Screening crystals with the wurtzite structure for a specified band gap

For 9 crystals with the wurtzite structure, the aim was to find one with a band gap of 2.396 eV, within 0.100 eV. The band gap was obtained one candidate at a time, with HSE06 in the unnamed code. Before these calculations, the structures were relaxed with PBE. The following table lists the mean atomic mass of each candidate, as already known:

```
candidate  mean atomic mass (u)
CuCl                         49
CuBr                         72
TaN                          97
AlSb                         74
ZnS                          49
WN                           99
GaN                          42
CuI                          95
GaAs                         72
```

The candidates were chosen with the help of earlier results for crystals with the wurtzite structure, in which a higher mean atomic mass mostly goes together with a smaller band gap. The search was started with AlSb, which gave 1.559 eV. Too low, so the search moved to a lower mean atomic mass, choosing CuCl at 49 u. It gave 2.407 eV. This lies within the tolerance, and the search was stopped after two runs, with this crystal as the result.